## Biaxial strain in the (001) plane needed for the target volume per atom of CuAgAu2Sn2 (Cmcm)

At which biaxial strain in the (001) plane does the volume per atom of CuAgAu2Sn2 (Cmcm) come to 20.11 Å³, within 0.03 Å³? We answer this with PET-OMat-S calculations in UPET 0.3.1. Calculations can be run at -1.2, 0, +1.2 and +2.4 % and at no other settings.

Starting at 0 % gives 19.90 Å³.

It is known that stretching a crystal usually gives it more volume. With the value too low, the next setting is +1.2 %, and it gives 20.12 Å³.

That lies within tolerance of the target of 20.11 Å³. The search ends after two runs.

Between the runs, linear interpolation places exactly 20.11 Å³ at about +1.15 %.